At which biaxial strain in the (001) plane does the in-plane stress of TiN (rock salt) reach -10.9 GPa, within 2.0 GPa? Calculations with MEAM in LAMMPS 22 Jul 2025 answer this. Runs can only be done at -3, -1.5, +1.5 and +3 %. Nothing in between is available.

A first run at +1.5 % gives a value of 10.2 GPa.

So far the result is too high. It is known that more stretching needs more tensile stress. This points to -1.5 % as the next setting, and it gives -12.1 GPa.

The target of -10.9 GPa is met within the tolerance, and the search finishes after two runs.